Using PBEsol in GPAW, we seek the strain along [111] under uniaxial stress for which the volume per atom of BeS (zinc blende) comes to 14.49 Å³, allowing a tolerance of 0.03 Å³. Only the settings -3, -1.5, 0, +1.5 and +3 % were available for the calculations, and any answer must be drawn from them.

At 0 %, the initial run gives 14.27 Å³. The value so far was too low. Because stretching a crystal usually gives it more volume, the next run used +1.5 %, which gave 14.41 Å³. Following a linear estimate of about +2.4 % from the last two runs, we take the closest available setting, +3 %, which gives 14.55 Å³. Between +1.5 % and +3 %, two neighbouring settings, the result crosses 14.49 Å³, but neither value is close enough to count. The best available is +3 %, which gives 14.55 Å³. Interpolating linearly between the two suggests that the target would be met at about +2.4 %.